One at a time, 11 crystals with the fluorite structure are calculated with PW91 in SIESTA until one has a lattice parameter a of 4.527 Å, within 0.100 Å. For all candidates the mean atomic mass is known beforehand:

| candidate | mean atomic mass (u) |
|---|---|
| CoSi2 | 38 |
| SrCl2 | 53 |
| RuSi2 | 52 |
| NbH2 | 32 |
| SrBr2 | 82 |
| SrF2 | 42 |
| CrSi2 | 36 |
| TiH2 | 17 |
| SrI2 | 114 |
| LaH2 | 47 |
| VH2 | 18 |

Among crystals with the fluorite structure, a higher mean atomic mass mostly goes with a larger lattice parameter a, according to earlier results. The search uses this. The search starts with CrSi2: 5.732 Å. This is above the target. A candidate with a lower mean atomic mass should help, and TiH2 has one, at 17 u. Its result is 4.418 Å. A straight line through the last two results puts the target at a mean atomic mass of about 19 u. Of the crystals left, VH2 comes nearest (18 u), and it gives 4.207 Å. The result for VH2 moved away from the target, against the rule of thumb, so the mean atomic mass is not all that counts. The search goes on. Being too low, this pointed to a crystal with a higher mean atomic mass. The choice was NbH2, with 32 u, and it gave 4.561 Å. Being close enough to 4.527 Å, this crystal ends the search.